Tuning AgS2N (Imm2) to a wanted density by varying the pressure

At what pressure does AgS2N (Imm2) reach a density of 4.780 g/cm³, to within 0.040 g/cm³? Calculations with r2SCAN+D3(BJ) in VASP can settle this. You can't pick an arbitrary value here. Runs are possible only at 0, 2, 4 and 8 GPa.

A first calculation at 8 GPa comes out at 5.186 g/cm³. The value so far is too high. Since pressure raises the density, the next setting to try is 4 GPa, and that gives 4.859 g/cm³. We moved toward the target but didn't reach it, so I continued to 0 GPa, which gives 4.378 g/cm³. The results at 0 GPa and 4 GPa fall on either side of the target. A run at 2 GPa, between the two, gives 4.655 g/cm³. This is a case where the available settings are simply too coarse. The results for the neighbours 2 GPa and 4 GPa bracket 4.780 g/cm³, but neither is within tolerance. The nearest is 4 GPa, at 4.859 g/cm³. A straight-line interpolation between the two suggests about 3.2 GPa.